**Looking through crystals that contain cobalt to match a required volume per atom**

I wanted to find out which of 12 crystals that contain cobalt had a volume per atom of 12.092 Å³, within 0.100 Å³. The candidates were calculated one at a time with PBE in GPAW 26.7.0. The known mean atomic mass of the candidates is listed in the next table.

| candidate | structure | mean atomic mass (u) |
|---|---|---|
| AlCoPt | P3m1 | 93.67 |
| Co2NiSi6 | P-3m1 | 38.34 |
| CoRh3 | Cu3Au type | 91.92 |
| MgFeCo2 | Heusler | 49.50 |
| TaCo6W | P-6m2 | 89.80 |
| CoCuSe2 | P3m1 | 70.11 |
| CoPdPt | P3m1 | 120.14 |
| Co5Cu3 | P-6m2 | 60.66 |
| AlCoCu2 | P2/m | 53.25 |
| CoNiCuMo | I-4m2 | 69.28 |
| FeCo2Pd | P4mm | 70.03 |
| MnCo2RuSi2 | P-3m1 | 55.01 |

The choice was guided by earlier results for crystals that contain cobalt, in which a higher mean atomic mass was mostly found together with a larger volume per atom.

For the first candidate, MnCo2RuSi2, the volume per atom was 11.820 Å³.

To bring the value up, a candidate with a higher mean atomic mass was needed. The choice was CoNiCuMo, at 69.28 u, and its result was 12.115 Å³.

The result was within the tolerance, so this crystal was the one looked for.